Which pressure gives ScSb (rock salt) the desired Grüneisen parameter

We ask at which pressure the Grüneisen parameter of ScSb (rock salt) reaches 1.407, within 0.006. PBEsol calculations in VASP 6.6.1 answer this. Calculations are available only at 0, 1.5, 3 and 4.5 GPa.

The first run, at 1.5 GPa, gives 1.426. The result is too high. To find the direction, we run at 0 GPa and obtain 1.475. The direction was wrong. So we turn back and run at 4.5 GPa. It gives 1.367. The last two runs suggest, by a straight line, about 2.8 GPa. The closest setting we can use is 3 GPa. It yields 1.395. No setting meets the tolerance. The target of 1.407 lies between the results for 1.5 GPa and 3 GPa, two neighbouring settings. The closer one is 3 GPa, with 1.395. A straight line between the two results reaches the target near 2.4 GPa.